We seek, among 12 crystals that contain yttrium, a crystal whose effective hole mass is 0.55 mₑ, to within 0.08 mₑ. Candidates are calculated one after another with r2SCAN in VASP. Previous calculations supply the band gap for all candidates. They are listed below.

| candidate | structure | band gap (eV) |
|---|---|---|
| YTi2AgO6 | I-42m | 1.778 |
| YScAl2N4 | P4mm | 0.627 |
| LaYH2O4 | P-1 | 4.442 |
| YCuS2 | R-3m | 2.124 |
| Y2TaNbO8 | Immm | 2.768 |
| Cs2YAgI6 | P4/mmm | 0.441 |
| La2YAl3O9 | Cmmm | 3.780 |
| RbYTeO | Pmm2 | 0.529 |
| YSc3Al2O9 | P3m1 | 3.267 |
| YGaO3 | Pnma | 4.730 |
| YScGaN3 | Pm | 1.410 |
| YSc6GaN8 | P-1 | 0.721 |

Earlier work on crystals that contain yttrium shows a common tendency. Those with the larger band gap mostly also have the larger effective hole mass. The next candidate is chosen with this in mind. We begin with LaYH2O4, which gives 2.45 mₑ. This is too high, so a crystal with a smaller band gap comes next. It is YScGaN3, with a band gap of 1.410 eV, and it gives 0.59 mₑ. This meets the target of 0.55 mₑ within the tolerance. The crystal sought has been found after two runs.